Which pressure gives SrTiSeO2 (Pmm2) a volume per atom of 15.1 Å³, within 0.1 Å³? Runs with LDA in the unnamed code settle this. Restrict the search to 0, 2.5, 5 and 7.5 GPa, since these are the only settings at which runs can be carried out.

Run 1 at 0 GPa: 16.7 Å³. At present the value is too high. It is known that pressure lowers the volume per atom, so the search moves to 5 GPa. This gives 15.6 Å³. Linearly, the target would lie at about 7.3 GPa. The closest setting available is 7.5 GPa. It gives 15.2 Å³. That lies within the tolerance, and the search is complete after three runs.